Finding the right share of Zn replaced by Cd for a target lattice parameter a of ZnTe (zinc blende)

At what share of Zn replaced by Cd is the lattice parameter a of ZnTe (zinc blende) equal to 6.2459 Å, within 0.0200 Å? We settle this with bond-order calculations in LAMMPS 22 Jul 2025. Calculations can be done at 0, 25, 50, 75 and 100 % and at no other settings.

Our first calculation is at 100 %, and it gives 6.4849 Å.

We started at the edge of the range and landed too high. From here the search can only go one way, so we try 50 %. This gives 6.2566 Å. That is within the tolerance, so the search ends here after two runs.